**Search for the pressure that gives MoB2 (P6/mmm) the wanted density**

For MoB2 (P6/mmm), the pressure was sought at which the calculated density equals 7.969 g/cm³ within 0.030 g/cm³. All runs used PET-OMAD-S in UPET. Runs are restricted to 0, 5, 10, 15 and 20 GPa.

The first run, at 0 GPa, gives 7.540 g/cm³. So far the result is too low, and pressure raises the density. The search therefore moves to 5 GPa, where the value is 7.684 g/cm³. A straight line through the last two runs reaches the target at about 14.9 GPa. The nearest available setting is 15 GPa, which gives 7.965 g/cm³. That is close enough to 7.969 g/cm³, and the search concludes after three runs.

The table below collects every run from the preceding text, in the order of execution.

```
pressure (GPa)	density (g/cm³)
0	7.540
5	7.684
15	7.965
```